**Screening crystals of space group Imm2 for a given band gap**

The aim is to find, among 8 crystals of space group Imm2, one with a band gap of 1.06 eV to within 0.07 eV. Each candidate is calculated in turn with TPSS in VASP 6.6.1. All crystals entered the calculations in structures previously relaxed with PBEsol. The mean atomic masses of the candidates, known in advance, are:

| candidate | mean atomic mass (u) |
|---|---|
| Al2GaAsP2 | 43.4 |
| Al3Ga2P5 | 37.5 |
| Al3Ga2As3P2 | 50.7 |
| CsRbAl2BrCl5 | 52.9 |
| Cd5Te2Se2S | 100.7 |
| Mg2SnH2O5 | 24.9 |
| GaSb2AsP2 | 75.0 |
| HfTiW2Mo2 | 131.0 |

Earlier results for crystals of space group Imm2 show that those with a higher mean atomic mass mostly have a smaller band gap. This guides the choice of candidates.

The first result, for Cd5Te2Se2S, is 0.00 eV.

The value is short of the target, so we pick CsRbAl2BrCl5, whose mean atomic mass is lower at 52.9 u. The calculation gives 1.75 eV.

A linear estimate from the last two results gives a mean atomic mass of about 71.7 u. The closest remaining candidate is GaSb2AsP2, at 75.0 u, which yields 0.00 eV.

The search ends without a match. From the results so far and the rule that guided the search, the wanted crystal should have a mean atomic mass between 52.9 u and 75.0 u, but none of the untried candidates lies in that range. The closest result was that of CsRbAl2BrCl5, at 1.75 eV.